## A search among crystals of space group Cmmm that contain palladium for a given shear modulus

Which of 11 crystals of space group Cmmm that contain palladium has a shear modulus of 48 GPa, within 2 GPa? The shear modulus is calculated with PET-OMat-S in UPET, one candidate at a time.

Earlier calculations give the following values of formation energy for the candidates.

```
candidate,formation energy (eV/atom)
CrNiPdPt,-0.0054
Ba2Pd5Pt5,-0.4533
MnNi2Pd2Pt3,-0.1401
MnPd7,-0.1367
Fe3Co2Pd,0.0255
Al2GaPd2Pt,-0.7660
CoNiPd2,0.0508
CoNiPdPt,0.0132
Ni3PdSi8,-0.2980
Fe2CoPd,0.0052
CaZn4Pd,-0.4172
```

Among crystals of space group Cmmm that contain palladium, those with a higher formation energy have mostly had a higher shear modulus in earlier results, and the search uses this as a guide. The calculation for CaZn4Pd, chosen first, gives a shear modulus of 34 GPa. With the result too low, the search turns to a higher formation energy. Ni3PdSi8, with -0.2980 eV/atom, gives 23 GPa. For Ni3PdSi8, the result departed from the target, in contrast to the expected trend. This shows that the formation energy alone does not decide the result. The search continues. With the result too low, the search turns to a higher formation energy. CoNiPd2, with 0.0508 eV/atom, gives 75 GPa. The linear estimate from the last two results is a formation energy of about -0.1303 eV/atom. MnPd7, with -0.1367 eV/atom, is the nearest remaining candidate. Its result is 49 GPa. This crystal therefore meets the criterion, and the search stops after four runs.